We search 10 crystals of two elements for a mean nearest-neighbour distance of 2.0948 Å, within 0.0400 Å, using r2SCAN+D3(BJ) calculations in GPAW 26.7.0, one candidate after another.

The following table gives the mean atomic mass, which is known in advance for all candidates:

```
candidate,structure,mean atomic mass (u)
GeO2,rutile,34.88
SiSe2,CdI2 type,62.01
CdSe,NiAs type,95.69
Si3N4,P6_3/m,20.04
SnP,R3m,74.84
InSe,C2/m,96.90
SnSe2,P6_3mc,92.22
BaS,rock salt,84.70
SiS2,I-42d,30.74
CdSe,WC type,95.69
```

To pick the next candidate, we use a trend seen in earlier results for crystals of two elements: a higher mean atomic mass mostly comes with a larger mean nearest-neighbour distance.

1. Starting with BaS, the result is 3.2056 Å.
2. With the value above the target, Si3N4 is chosen for its lower mean atomic mass of 20.04 u. It yields 1.7314 Å.
3. Drawing a straight line through the last two results gives a mean atomic mass of about 35.98 u. The closest remaining candidate is GeO2, at 34.88 u, which gives 1.8773 Å.
4. Taking a straight line through the last two points, the target falls at a mean atomic mass of about 57.00 u. Nearest among the rest is SiSe2 at 62.01 u, giving 2.4613 Å.

Here the search comes to an end without finding a suitable crystal. Based on the results and on the rule used to choose candidates, a mean atomic mass between 34.88 u and 62.01 u would be needed, but none of the untried candidates has one. For reference, the closest result was for GeO2, at 1.8773 Å.